Among 13 crystals of space group Cmmm, we look for a maximum zone-centre phonon frequency without LO shift of 221 cm⁻¹ within 30 cm⁻¹, running PET-OMAD-S calculations in UPET for one candidate at a time. Earlier calculations provide the mean nearest-neighbour distance of each candidate, listed below.

```
candidate,mean nearest-neighbour distance (Å)
ZrHf,3.060
Na3BiSe4,2.901
HfNb7N8,2.169
TiNbAl6,2.695
NbIrW2O8,1.990
Hf3NbN4,2.223
Ta5WC6,2.200
MgCdF4,2.039
NbSi,2.578
ScWO4,1.971
TiNbMo2,2.693
Si3GeO8,1.781
Ta2O5,1.935
```

Earlier results for crystals of space group Cmmm show that those with a larger mean nearest-neighbour distance mostly have a lower maximum zone-centre phonon frequency without LO shift, and this guides the choice.

First we calculate ScWO4 and obtain 814 cm⁻¹. Too high. We therefore turn to Na3BiSe4, whose mean nearest-neighbour distance is larger at 2.901 Å, and obtain 199 cm⁻¹. Na3BiSe4 meets the target with 199 cm⁻¹, after two runs.